Searching crystals that contain iridium for a target Fermi velocity

Among 13 crystals that contain iridium, we look for one with a Fermi velocity of 6.63 ×10⁵ m/s within 0.10 ×10⁵ m/s. r2SCAN+rVV10 calculations in the unnamed code handle one candidate after the other. Below, we list the mean atomic mass that is already known for each candidate.

| candidate | structure | mean atomic mass (u) |
|---|---|---|
| NbIr3 | Cu3Au type | 167 |
| PdIrO2 | R-3m | 83 |
| Al2RhIr | Heusler | 87 |
| TiAlCuIr | F-43m | 83 |
| AlIr | CsCl type | 110 |
| HfIr3 | Cu3Au type | 189 |
| TaCo2Ir | P4/mmm | 123 |
| IrMo | R-3m | 144 |
| Al2CuIr | Heusler | 77 |
| TaIr3 | Cu3Au type | 189 |
| TiAl2Ir | I4/mmm | 74 |
| Al2CoIr | Heusler | 76 |
| Al2PtIr | Heusler | 110 |

For crystals that contain iridium, earlier results link a higher mean atomic mass to a higher Fermi velocity in most cases, and the choice of the next candidate follows this trend.

The first candidate is PdIrO2, with a Fermi velocity of 4.36 ×10⁵ m/s.

Since the value is too low, we move to a higher mean atomic mass and calculate IrMo (144 u), which yields 6.67 ×10⁵ m/s.

The result falls within the tolerance of the target, so this crystal is the one sought, found after two runs.